I ask which of 12 crystals that contain selenium has a density of 4.7 g/cm³, within 0.1 g/cm³, and calculate the density for one candidate at a time with r2SCAN in VASP 6.6.1. I list the candidates with their mean atomic mass, which is known in advance.

| candidate | structure | mean atomic mass (u) |
|---|---|---|
| Na3SbSe4 | I-43m | 63.33 |
| TaCu3Se3S | R3m | 80.07 |
| MgCdSe2 | P-3m1 | 73.66 |
| Hg7Se3S4 | R3m | 126.38 |
| Cd4Hg2TeSe5 | P3m1 | 114.44 |
| Ge2TeSe | Cm | 87.96 |
| In2Ag2Te3Se | C2 | 113.39 |
| CuSe | zinc blende | 71.26 |
| SrSe | CsCl type | 83.30 |
| Sn3PbSeS3 | Pm-3m | 92.31 |
| MgSnSeC | Pmm2 | 58.50 |
| Zn2HgTe2Se | P3m1 | 110.92 |

For crystals that contain selenium, earlier results show that a higher density mostly comes with a higher mean atomic mass. This guides my choice among the candidates.

Beginning with Zn2HgTe2Se, I get 6.4 g/cm³. The value exceeds the target. Next comes CuSe, with a lower mean atomic mass of 71.26 u, and it gives 5.9 g/cm³. Too high. I therefore pick MgSnSeC, whose mean atomic mass is lower at 58.50 u, and obtain 4.7 g/cm³. This crystal meets the target of 4.7 g/cm³, so the search ends here.